## Search for a target elastic constant C11 among crystals that contain carbon

This section looks for an elastic constant C11 of 114 GPa, to within 20 GPa, among 11 crystals that contain carbon. The elastic constant C11 of each candidate is computed separately with MACE-MPA-0 in MACE.

Values of the formation energy for all candidates were available from earlier calculations and are collected below.

| candidate | structure | formation energy (eV/atom) |
|---|---|---|
| Sb2CS | P6_3/mmc | 0.7426 |
| NbMoSiC | P3m1 | −0.2056 |
| Ta2NbC3 | I4/mmm | −0.6095 |
| Ge7Sn2C3 | P3m1 | 0.5049 |
| Ti2TaNbC4 | P4/mmm | −0.7802 |
| In3Ni9C | P4/mmm | −0.0626 |
| Hf2RuC | P6_3/mmc | −0.6375 |
| TaVC | P-3m1 | −0.5300 |
| ZrSi5SnC5 | P3m1 | 0.0970 |
| ZrHf5C2N4 | P-3m1 | −1.5500 |
| CrAlMoC | P6_3mc | −0.2246 |

Earlier results for crystals that contain carbon show that those with a higher formation energy mostly have a lower elastic constant C11. This trend guides the choice of candidates. Starting with Ti2TaNbC4, the result is 578 GPa. Above the target, the search moves to a higher formation energy and takes Sb2CS (0.7426 eV/atom). This gives 118 GPa. This crystal satisfies the tolerance and is the one looked for, and the search concludes after two runs.